This section looks for the biaxial strain in the (0001) plane that gives AlGa5In2N8 (P3m1) a band gap of 0.492 eV, within 0.007 eV. All runs use PBE in VASP. Calculations are available only at -1.6, -0.8, 0, +0.8 and +1.6 %.

At +0.8 %, the first run gives 0.554 eV.

This value is too high. One run does not show which way to go. A second run is therefore made at +1.6 %. It gives 0.574 eV.

A straight line through the last two runs reaches the target at about -1.68 %. The nearest available setting is -1.6 %. It gives 0.439 eV.

The straight line through the last two points gives -0.34 %. The nearest possible setting is 0 %. There the value is 0.526 eV.

The last two runs define a straight line. It meets the target at about -0.63 %. The next run is at -0.8 %, the nearest available setting, and gives 0.487 eV.

The target of 0.492 eV is reached within the tolerance. The search ends after five runs.